### Searching crystals of four elements for a chosen Debye temperature

Which of 13 crystals of four elements has a Debye temperature of 231.58 K, within 20.00 K? We calculate the Debye temperature with SevenNet-0 in SevenNet, one candidate at a time. For every candidate, the mean atomic mass is already known. It is given in the following table.

| candidate | structure | mean atomic mass (u) |
|---|---|---|
| AlGa3Bi2As2 | Cm | 100.49 |
| Cd3TeSeS | P3m1 | 95.98 |
| AlBPN | P3m1 | 20.69 |
| BaCaSn2O6 | Fm-3m | 51.08 |
| GaB4AsP4 | R3m | 31.18 |
| SiGeSn2O8 | Pm | 38.84 |
| Co2NiRuSi8 | R3m | 41.86 |
| ZrHfGe2O8 | I-4m2 | 45.25 |
| LaY5Al2O12 | Cm | 41.47 |
| GaCdCuS3 | Cc | 56.98 |
| HfCdSi2O7 | C2 | 41.73 |
| YSc2AlO6 | R-3 | 30.18 |
| GaInAsN | I2_12_12_1 | 68.37 |

For crystals of four elements, a higher mean atomic mass has mostly gone together with a lower Debye temperature in earlier results, and this helps us decide which candidate to try.

1. For AlGa3Bi2As2, the first candidate, the calculated Debye temperature is 177.60 K.
2. Since the result is below the target, we look for a lower mean atomic mass. Cd3TeSeS, at 95.98 u, gives 160.75 K.
3. Here the rule of thumb fails: the result for Cd3TeSeS lies further from the target. Other things besides the mean atomic mass matter, and we go on. Since the result is below the target, we look for a lower mean atomic mass. GaInAsN, at 68.37 u, gives 220.58 K.

This crystal is the one we were looking for, so the search ends after three runs.